Screening crystals of space group P3m1 that contain arsenic for a wanted minimum optical phonon frequency

Which of 11 crystals of space group P3m1 that contain arsenic has a minimum optical phonon frequency of 36.4 cm⁻¹, within 1.0 cm⁻¹? The minimum optical phonon frequency is calculated with SevenNet-0 in SevenNet 0.13.0, one candidate at a time.

Each candidate's bulk modulus, taken from earlier calculations, is listed below.

| candidate | bulk modulus (GPa) |
|---|---|
| EuSnAsN | 52.1 |
| Cd2AsBr | 14.3 |
| TaWMoAs3 | 166.7 |
| Cd2AsI | 17.5 |
| Cd2AsCl | 24.9 |
| Al3SbAs2 | 58.6 |
| Al6Sb5As | 51.6 |
| GaIn2Sb2As | 38.8 |
| Al3Sb2As | 53.3 |
| AlInSbAs | 48.2 |
| Al2GaBAs4 | 67.4 |

Among crystals of space group P3m1 that contain arsenic, a higher bulk modulus has mostly gone with a higher minimum optical phonon frequency in earlier results, and the choice follows this.

Start with Al3Sb2As: 50.4 cm⁻¹.

The result is too high. Cd2AsBr, with the lower bulk modulus of 14.3 GPa, follows and gives 34.3 cm⁻¹.

A straight line through the last two results puts the target at a bulk modulus of about 19.4 GPa. Nearest among those left is Cd2AsI (17.5 GPa), which gives 28.9 cm⁻¹.

Cd2AsI contradicts the rule of thumb, moving away from the target. The bulk modulus is not all that counts, and the search goes on. To bring the value up I take GaIn2Sb2As, whose bulk modulus of 38.8 GPa is higher. It yields 37.0 cm⁻¹.

This matches 36.4 cm⁻¹ within the tolerance, so this crystal is the one looked for.